Searching among crystals of space group Pm that contain phosphorus for a given formation energy

Calculations with SevenNet-l3i5 in SevenNet are used to search 10 crystals of space group Pm that contain phosphorus for one whose formation energy comes to −0.59 eV/atom, allowing a deviation of 0.05 eV/atom, with one candidate calculated at a time.

Each candidate's mean atomic mass is available beforehand and is given in the following table.

\begin{tabular}{lr}
\hline
candidate & mean atomic mass (u) \\
\hline
BiSbP2O8 & 43.39 \\
In6SbAs3P2 & 91.45 \\
MgZnPI & 61.89 \\
BiSbAsPO8 & 47.05 \\
NbSb2PO10 & 37.67 \\
In2AsP & 83.88 \\
Ga4PN3 & 43.99 \\
Mn3FeP4 & 43.07 \\
MnFe3Co4P4 & 48.51 \\
Ga3In5Sb5P3 & 92.81 \\
\hline
\end{tabular}

The choice of candidates is guided by earlier results for crystals of space group Pm that contain phosphorus, in which the formation energy is mostly higher where the mean atomic mass is higher.

1. Starting with BiSbP2O8, the calculation gives a formation energy of −1.91 eV/atom.
2. This falls short of the target, and the search therefore turns to a crystal with a higher mean atomic mass, namely In2AsP (83.88 u). Its result is −0.23 eV/atom.
3. The result is too high, so a candidate with a lower mean atomic mass is needed, and MgZnPI, at 61.89 u, gives −0.56 eV/atom.

This crystal is therefore the one that was sought, and the search ends here.